The task is to find which of 12 crystals of three elements has a volume per atom of 21.6 Å³, within 0.6 Å³. The volume per atom is calculated for one candidate at a time with PBE+U in VASP 6.6.1. The following table gives the known mean atomic mass of each candidate.

```
candidate,mean atomic mass (u)
Ni7SbO12 (Cm),36.23
Gd3Ni7B2 (P6_3/mmc),75.35
BaTaO3 (cubic perovskite),73.26
KCr3F10 (Fdd2),27.50
LiMn2F7 (C2/c),24.98
Cs3Ni2F9 (P6_3/mmc),49.08
Eu3SiGe (Cmmm),111.32
K2Fe6O7 (Pnnm),35.02
EuAl3Pd2 (P6/mmm),74.29
Eu2Mn3O5 (Immm),54.87
Gd5In3Cu2 (Cmcm),125.78
Gd2AgGe3 (Fmmm),106.71
```

For crystals of three elements, previous results indicate that the volume per atom is mostly larger when the mean atomic mass is higher. This is used to order the candidates. For BaTaO3, the first candidate, the calculation gave 14.0 Å³. The value lies below the target. The next calculation was for Eu3SiGe, which has a higher mean atomic mass (111.32 u), and the result was 30.2 Å³. The value lies above the target. The next calculation was for Gd3Ni7B2, which has a lower mean atomic mass (75.35 u), and the result was 13.6 Å³. Too low. Following the rule of thumb, Gd2AgGe3 was chosen next for its higher mean atomic mass of 106.71 u, and it gave 22.0 Å³. This identifies the crystal in question, and no further candidates were examined.